Tuning the band gap of Cd3Br4F2 (I4/mmm) by biaxial strain in the (001) plane

For Cd3Br4F2 (I4/mmm), the band gap depends on the biaxial strain in the (001) plane. Using PBEsol in SIESTA 5.4.2, we search for the biaxial strain in the (001) plane that gives 1.65 eV, within 0.01 eV. Consider only 0, +0.8, +1.6 and +2.4 %, since runs at any other setting are not possible here.

The first run, at 0 %, gives 1.81 eV. At the outermost setting the value is too high. The remaining candidates all lie on one side, and the next is +1.6 %. This run gives 1.69 eV. A straight line through the last two runs reaches the target at about +2.13 %. The nearest available setting is +2.4 %, which gives 1.62 eV. No available setting meets the tolerance. The target 1.65 eV falls between the results for +1.6 % and +2.4 %, which are adjacent settings. The closest result is 1.62 eV, at +2.4 %. A straight line between the two results gives about +2.06 % for the target.